## Search for a target band gap among crystals of space group P-4m2 that contain selenium

Which of 9 crystals of space group P-4m2 that contain selenium has a band gap of 1.006 eV, within 0.070 eV? Candidates are calculated one at a time with G0W0@PBE in VASP 6.6.1. The crystal structures had been relaxed with PBEsol before these calculations.

For all candidates the mean atomic mass is known in advance. The values are:

\begin{tabular}{lr}
\hline
candidate & mean atomic mass (u) \\
\hline
MgZnSe2 & 61.9 \\
Cd2SeS & 84.0 \\
Na2MgSe2 & 45.6 \\
MgHgSe2 & 95.7 \\
Zn2TeSe & 84.3 \\
LiGaSe2 & 58.7 \\
Zn4Te3Se & 90.4 \\
Be2TeSe & 56.1 \\
CsMgAgSe2 & 84.6 \\
\hline
\end{tabular}

For crystals of space group P-4m2 that contain selenium, earlier results indicate that the band gap is mostly smaller when the mean atomic mass is higher. This rule guided the next choice.

1. Be2TeSe is calculated first. Its band gap is 2.687 eV.
2. The value is above the target, and CsMgAgSe2, with a higher mean atomic mass of 84.6 u, is tried next. It gives 1.010 eV.

The result matches the target of 1.006 eV, so this is the crystal sought. The search took two runs.